Target: a volume per atom of 15.051 Å³ ± 0.200 Å³ for K2TeOF4 (Cmcm). Setting varied: pressure. Method: r2SCAN in VASP. Runs are available only at 0, 5, 10 and 20 GPa.

The first run, at 0 GPa, gives 17.326 Å³.

The last result is too high. Given that pressure lowers the volume per atom, the search continues with 5 GPa. The result there is 15.105 Å³.

The value falls inside the tolerance, and the search ends here.